The question here is which of 10 tellurium-doped crystals has a change in volume per atom of -0.57 %, to within 0.10 %. We calculate the change in volume per atom for one candidate at a time with rev-vdW-DF2 in VASP 6.6.1.

Earlier calculations give the following distances to the site's neighbours for the candidates.

| candidate | crystal structure | defect | mean distance to neighbours (Å) |
|---|---|---|---|
| InI | Cmcm | Te-doped, cell of 24 atoms | 3.158 |
| WMoSe3S | P3m1 | Te-doped, cell of 24 atoms | 2.714 |
| GeS | Pnma | Te-doped, cell of 32 atoms | 2.753 |
| TaMo3Se8 | P-6m2 | Te-doped, cell of 36 atoms | 2.720 |
| HgSe | P3_221 | Te-doped, cell of 24 atoms | 2.717 |
| HgS | P3_221 | Te-doped, cell of 24 atoms | 2.676 |
| SnSe2 | CdI2 type | Te-doped, cell of 27 atoms | 2.924 |
| GeSnSe2 | Pmn2_1 | Te-doped, cell of 32 atoms | 2.967 |
| W3MoSe4S4 | Pmm2 | Te-doped, cell of 24 atoms | 2.710 |
| InSe | P6_3/mmc | Te-doped, cell of 32 atoms | 3.028 |

Previous results for tellurium-doped crystals point to a trend: a larger distance to the site's neighbours mostly comes with a smaller change in volume per atom. The search follows this trend.

A first calculation, for Te-doped HgSe, yields a change in volume per atom of 1.65 %.

Since the value is too high, a crystal with a larger distance to the site's neighbours comes next. That is Te-doped SnSe2, at 2.924 Å, and it yields 1.42 %.

The result is too high. Choosing a larger distance to the site's neighbours, we take Te-doped InI, whose distance to the site's neighbours is 3.158 Å, and get -3.37 %.

From a straight line through the last two results, the distance to the site's neighbours we want is about 3.021 Å. The nearest remaining candidate is Te-doped InSe (3.028 Å), giving 0.49 %.

Outcome: no match. The distance to the site's neighbours being sought should lie between 3.028 Å and 3.158 Å, judging by the results and the rule behind the search, yet no untried candidate has a distance to the site's neighbours in that interval. The best we managed was 0.49 %, for Te-doped InSe.